**Finding the strain along [001] under uniaxial stress that gives Sb2S3 (Pnma) a chosen mean nearest-neighbour distance**

At what strain along [001] under uniaxial stress does the mean nearest-neighbour distance of Sb2S3 (Pnma) come to 2.4880 Å, within 0.0004 Å? I answered this with HSE06+D3 calculations in VASP 6.6.1. Only a fixed set of settings was available for the calculations, namely -1, 0, +1 and +2 %, so the answer has to be one of these.

At 0 %, the first calculation gives 2.4852 Å. The value is below the target, but with only one result the direction is unclear, so I tried -1 % next, which gives 2.4880 Å. This is close enough to 2.4880 Å to meet the tolerance, and so the search ended.